Among 9 crystals of space group P6_422, one is sought whose minimum direct gap lies within 0.200 eV of 2.182 eV. Candidates are calculated one after the other, using PBEsol in Quantum ESPRESSO.

Earlier calculations provide these values of the volume per atom:

| candidate | volume per atom (Å³) |
|---|---|
| SnO2 | 22.6 |
| GeO2 | 16.5 |
| ZnTe | 25.1 |
| CO2 | 8.1 |
| CrSi2 | 11.6 |
| TiO2 | 19.7 |
| SiO2 | 13.7 |
| BSbO4 | 14.6 |
| MgTe | 29.4 |

Among crystals of space group P6_422, those with a larger volume per atom mostly have a smaller minimum direct gap. The search uses this as a guide. Starting with MgTe gives 1.673 eV. The result is below the target. The next candidate should have a smaller volume per atom. SnO2, at 22.6 Å³, gives 2.010 eV. The search ends with this crystal, after two runs. Its result is within the tolerance.